# Setting the volume per atom of PtSi (Pnma) by varying the strain along [100] under uniaxial stress

We ask at which strain along [100] under uniaxial stress the volume per atom of PtSi (Pnma) reaches 15.235 Å³, within 0.004 Å³. We answer this with MACE-MPA-0 calculations in MACE 0.3.16. Calculations are available only at 0, +0.5, +1 and +1.5 %.

We start at 0 %. This gives 15.178 Å³.

The result to date is too low. The next step follows from the fact that stretching a crystal usually gives it more volume. Setting +1 % gives 15.233 Å³.

The search is complete after two runs, as this result lies within the tolerance.